The objective is a volume per atom of 13.178 Å³ for ZrH (P4_2/mmc), to within 0.020 Å³, by adjusting the biaxial strain in the (001) plane. Each run is an rSCAN calculation in VASP. Only the following settings can be evaluated: -0.8, 0, +0.8 and +1.6 %.

At −0.8 %, the initial run gives 12.958 Å³. At this stage the result is too low. It is known that stretching a crystal usually gives it more volume. The search therefore moves to 0 %, where the value is 13.071 Å³.

Drawing a straight line through the two most recent results gives an estimate of about +0.76 %. At +0.8 %, the nearest setting available, the value is 13.187 Å³. This satisfies the tolerance, and the search is concluded.